This section finds, by PET-OMat-S calculations in UPET, the biaxial strain in the (0001) plane at which the volume per atom of TiO (P-62m) comes within 0.020 Å³ of 10.295 Å³. Calculations are available only at -1.5, -0.75, 0, +0.75 and +1.5 %.

Starting at 0 %, the value obtained is 10.497 Å³. It is known that stretching a crystal usually gives it more volume. As the value so far is too high, the search continued with −1.5 %. The result was 10.287 Å³. This meets the target within the tolerance. No further runs were made. Interpolation between the runs puts the exact value of 10.295 Å³ at about −1.443 %.